The question is which pressure gives BeSe (NiAs type) a volume per atom of 13.87 Å³, allowing a deviation of 0.05 Å³. I answer it with UPET 0.3.1, at the PET-OMat-S+D3(BJ) level. Only the settings 0, 2, 4, 6 and 8 GPa are open to calculation.

Beginning with 0 GPa, I get 14.25 Å³. With the value too high at this point, I use the fact that pressure lowers the volume per atom. Accordingly I run 2 GPa next, which gives 14.00 Å³. The last step went the right way but not far enough, so I go on to 4 GPa. It gives 13.76 Å³. No available setting meets the target. The neighbouring settings 2 GPa and 4 GPa give results on either side of 13.87 Å³, and neither is close enough. I report 4 GPa as the closest, with 13.76 Å³, and estimate by linear interpolation that the target would be reached at about 3.1 GPa.